**Screening crystals that contain nitrogen for a target value of the bulk modulus**

Among 13 crystals that contain nitrogen, one is sought whose bulk modulus equals 53.30 GPa within 8.00 GPa. The candidates are calculated one after the other with PET-OMat-S in UPET. The table below lists the volume per atom of each candidate, as obtained in earlier calculations.

```
candidate          volume per atom (Å³)
NaLi3Ge8N12 (Cm)                  11.74
Y4TaN5 (I4)                       13.78
Zr6HfVN8 (P2/m)                   11.73
LiFeN (P6_3mc)                    10.72
HfCdN2 (I4_1/amd)                 12.91
TiMo3N4 (Pm-3m)                   10.02
Sc3SnN (Pm-3m)                    17.79
Ca6SiGeN2 (Fm-3m)                 22.31
Nb3VC2N2 (Cm)                     10.86
Sc2AlN3 (C2/m)                    10.59
Lu3InN4 (P4/mmm)                  13.35
YScInN3 (P-3m1)                   13.07
Ti5Al3N8 (C2/m)                    9.24
```

Among crystals that contain nitrogen, the bulk modulus has in earlier results mostly fallen as the volume per atom rises, and the search is guided accordingly.

1. Starting with Y4TaN5, the calculated bulk modulus is 150.02 GPa.
2. As the value exceeds the target, the next candidate should have a larger volume per atom. This is Sc3SnN, at 17.79 Å³, which gives 103.11 GPa.
3. The last two results suggest, by a linear estimate, a volume per atom of about 22.05 Å³. Ca6SiGeN2 is closest among those left, at 22.31 Å³. It yields 54.39 GPa.

The result matches the target of 53.30 GPa within the tolerance, so this crystal is the one looked for, found after three runs.